The question here is at which share of Zr replaced by Sc the density of states near the Fermi level of ZrHfSiGe (Pmn2_1) reaches 0.28 states/eV per atom, within 0.01 states/eV per atom. We answer it with RPBE calculations in SIESTA. The crystal structures had been relaxed with PBEsol before these calculations. We can run the calculation at 0, 25, 50, 75 and 100 %, and at no other setting.

At 50 %, the first calculation gives 0.39 states/eV per atom.

Since the result is too high and the direction is not yet known, a second run follows at 0 %, giving 0.28 states/eV per atom. This meets the target of 0.28 states/eV per atom within the tolerance, so no further runs are needed.